The lattice parameter c of LiInO (P4/mmm) is to be brought to 4.4122 Å, within 0.0040 Å. The required pressure is found by runs with LDA, done in SIESTA. Only the settings 0, 2.5, 5, 7.5 and 10 GPa are available for runs.

At 0 GPa, a first value of 4.4578 Å is obtained. 2.5 GPa is chosen next. The reason is that the current value is too high and pressure usually shortens the lattice parameters. The run at 2.5 GPa gives 4.4324 Å. The last two runs are joined by a straight line. It meets the target at about 4.5 GPa. At 5 GPa, the nearest setting, 4.4095 Å is found. With this, the tolerance is met after three runs. No further runs are made.